Which of 8 crystals that contain gallium has a formation energy of -0.285 eV/atom, to within 0.007 eV/atom? The formation energy is obtained candidate by candidate from PBEsol calculations in the unnamed plane-wave code.

Each candidate's volume per atom has been determined in earlier calculations. The values are as follows.

```
candidate              volume per atom (Å³)
Ga2In2As3P (Pm)                        24.6
GaAg2BSe4 (I-4)                        21.4
Li2La2GaIn11 (Fmm2)                    23.7
Ga7Sb3As4 (R3m)                        25.2
BaAl2Ga2 (I4/mmm)                      22.5
Gd2GaAu2As (P-6m2)                     21.1
Ga2InAs3 (Imm2)                        24.4
Al3GaIn5Sb3As6 (P31m)                  27.8
```

Earlier results for crystals that contain gallium show that those with a larger volume per atom mostly have a higher formation energy. This trend guides the choice of candidates.

1. Calculated first, Ga7Sb3As4 has a formation energy of -0.198 eV/atom.
2. As the result exceeds the target, the next candidate has a smaller volume per atom. This is Ga2In2As3P, at 24.6 Å³, which gives -0.237 eV/atom.
3. Following a straight line through the two most recent results leads to a volume per atom near 23.9 Å³. The next candidate is therefore Li2La2GaIn11, at 23.7 Å³, giving -0.317 eV/atom.
4. By a linear estimate, the target corresponds to a volume per atom of about 24.1 Å³. Ga2InAs3, whose volume per atom of 24.4 Å³ is nearest among the remaining candidates, yields -0.265 eV/atom.

The search ended without a match. The results so far and the rule that guided the search place the wanted crystal at a volume per atom between 23.7 Å³ and 24.4 Å³, but none of the untried candidates lies in that range. The closest result was that of Ga2InAs3, at -0.265 eV/atom.